To find the pressure at which the mean nearest-neighbour distance of ZrHf2MoN4 (P3m1) comes to 2.219 Å within 0.001 Å, we ran PBEsol calculations in VASP. Only the settings 0, 2.5, 5, 7.5 and 10 GPa were available for the runs.

Starting at 0 GPa, we obtained 2.234 Å.

Because pressure usually brings the atoms closer together and the last result was too high, the next setting followed directly: 2.5 GPa. Its run gave 2.229 Å.

From a linear estimate through the last two runs, the target lay at about 7.5 GPa. We ran the nearest available setting, 7.5 GPa, and got 2.219 Å.

This was within the tolerance, so the search ended after three runs.